Among 8 crystals that contain vanadium, we look for one whose longitudinal speed of sound equals 6.704 km/s within 0.070 km/s. UPET calculates the longitudinal speed of sound at the PET-OMAD-S level for one candidate at a time.

Earlier calculations supply the volume per atom for every candidate. The table collects these values.

| candidate | volume per atom (Å³) |
|---|---|
| YNb2V4Sn6 (C222) | 19.0 |
| Lu2VAsO8 (I-4m2) | 13.0 |
| TiTa2VC4 (C2/m) | 10.1 |
| Mg3VN3 (Cmcm) | 11.8 |
| Ta2Nb2V3N7 (C2/m) | 9.7 |
| ZrHfV4 (Cm) | 15.8 |
| Ti2TaVMo2 (Imm2) | 16.0 |
| Y2VAsO8 (I-4m2) | 13.2 |

For crystals that contain vanadium, earlier results link a larger volume per atom to a lower longitudinal speed of sound in most cases, and the search follows this trend.

First, Ti2TaVMo2 yields 5.152 km/s. The value undershoots, so we select Mg3VN3, whose volume per atom of 11.8 Å³ is smaller. This gives 7.846 km/s. The straight line through the two latest results hits the target near a volume per atom of 13.6 Å³. Y2VAsO8, at 13.2 Å³, is the nearest remaining choice and returns 6.711 km/s. The result lies within the tolerance, so this is the crystal we look for, found after three runs.